Searching among crystals that contain silicon for a given density

This section searches 11 crystals that contain silicon for a crystal with a density of 4.70 g/cm³, to within 0.10 g/cm³. Each candidate in turn is calculated in UPET 0.3.1 with PET-OMAD-S. Each candidate's mean atomic mass is known beforehand and appears in the table below.

```
candidate              mean atomic mass (u)
CaZrSi2Ge2 (Imm2)                        55
Si3Ge (P-4m2)                            39
Zr2WMoSi4Ge4 (Pmc2_1)                    72
Si15C (Amm2)                             27
SiC2N4 (Pn-3m)                           15
Si4GeC5 (P3m1)                           25
MgSiSe3 (R-3)                            58
ZnCo3Si5 (P3m1)                          43
SrMgSi (P4/nmm)                          47
Si3GeC2 (P3m1)                           30
Si3GeSnC3 (Pmm2)                         39
```

For crystals that contain silicon, earlier results link a higher mean atomic mass to a higher density in most cases. The choice of the next candidate follows this rule.

Calculated first, Si4GeC5 has a density of 3.82 g/cm³. With the last value too low, Si3GeC2 is taken next, as its mean atomic mass (30 u) is higher. The calculation yields 3.86 g/cm³. Being too low, the value points to a higher mean atomic mass. Accordingly, Si3Ge (39 u) is calculated next, giving 3.16 g/cm³. Here the rule of thumb fails, as the value for Si3Ge has moved away from the target. Other factors besides the mean atomic mass must play a part, and further candidates are needed. Since the value falls short of the target, the search moves to CaZrSi2Ge2, whose mean atomic mass of 55 u is higher. Its result is 4.72 g/cm³. This meets the target: CaZrSi2Ge2 gives 4.72 g/cm³, after four runs in total.